### A screen of crystals of three elements by mean nearest-neighbour distance

In this part we want to find which of 14 crystals of three elements has a mean nearest-neighbour distance of 2.56 Å, within 0.04 Å. The mean nearest-neighbour distance is calculated for one candidate at a time with PW91 in SIESTA 5.4.2.

The table below lists the mean atomic mass of each candidate, which we already know.

| candidate | mean atomic mass (u) |
|---|---|
| ZnGeN2 (R3m) | 41.5 |
| ZnSiN2 (P-6m2) | 30.4 |
| AlInO3 (Cm) | 38.0 |
| GaPO4 (I-4) | 27.4 |
| SnSiO4 (Cmmm) | 35.1 |
| HfTiO4 (Pc) | 48.4 |
| TiNbN2 (R-3m) | 42.2 |
| AlInAs2 (R3m) | 72.9 |
| AlBP2 (R3m) | 24.9 |
| CaMg2Bi2 (P-3m1) | 101.3 |
| CdHgS2 (P3m1) | 94.3 |
| BaPI (Cc) | 98.4 |
| Co2NiPt (P3m1) | 92.9 |
| Mg5Zn3O8 (R3m) | 27.9 |

Among crystals of three elements, earlier results show that a larger mean nearest-neighbour distance is mostly found where the mean atomic mass is higher. This guided our choice.

We started with CaMg2Bi2, which gives 3.04 Å. The result is too high. AlInAs2, with a mean atomic mass of 72.9 u, is a candidate with a lower mean atomic mass, and it gives 2.54 Å. So this is the crystal we were looking for.